Among 8 crystals of space group Cmcm, we looked for one with a maximum zone-centre phonon frequency without LO shift of 198 cm⁻¹, within 9 cm⁻¹. The maximum zone-centre phonon frequency without LO shift was calculated with PBE+D3(BJ) in the unnamed plane-wave code, candidate by candidate.

Each candidate had a volume per atom from previous calculations. These values are listed below.

```
candidate  volume per atom (Å³)
SiPbO3                   11.204
K2AuF5                   22.816
PbGeO3                   12.407
Ta2NiS5                  18.928
SnPbO3                   14.209
ZrP5                     16.207
ZrI5                     36.675
AuO2                     14.128
```

Among crystals of space group Cmcm, a larger volume per atom had mostly gone with a lower maximum zone-centre phonon frequency without LO shift in earlier results. We used this to choose.

First came Ta2NiS5. Its maximum zone-centre phonon frequency without LO shift was 398 cm⁻¹. The result was above the target. We chose K2AuF5, whose volume per atom was larger at 22.816 Å³. It gave 563 cm⁻¹. The value for K2AuF5 went the wrong way. Volume per atom did not explain everything. We kept searching. To bring the value down, I go to a crystal with a larger volume per atom: ZrI5 (36.675 Å³). It gives 200 cm⁻¹. This crystal met the target of 198 cm⁻¹. The search ended.